Sc2AlBiO6 (R3): setting the transverse strain with the strain along [0001] under uniaxial stress

Using SevenNet-0 in SevenNet, we look for the strain along [0001] under uniaxial stress that brings the transverse strain of Sc2AlBiO6 (R3) to -0.24 %, with a tolerance of 0.05 %. The available settings are limited to -2, -1, +1 and +2 %.

The first calculation is done at -2 %. It comes out at 0.55 %.
Our current value is too high, and a crystal that is stretched in one direction usually shrinks across it. The search therefore moves to -1 %, which gives 0.27 %.
The last two runs, joined by a straight line, put the target at roughly +0.8 %. At +1 %, the closest setting to that, the result is -0.27 %.
This is close enough to the target, and no further runs are needed.